The target was a distance to the site's neighbours of 2.5593 Å, within 0.0100 Å, for NiPt3Si4 (Pm), to be reached by choosing the share of Si replaced by Sb. The calculations were done with PET-OMat-S in UPET. The settings open to the runs were limited to 0, 6.25, 12.5 and 25 %.

At 6.25 %, the first result was 2.7155 Å. The value exceeded the target, and one run alone gave no direction. A run at 25 % followed and gave 2.7768 Å. The direction proved wrong, and the search went to 0 % on the other side, where the value was 2.5658 Å. This met the target within the tolerance. In all, three runs were made.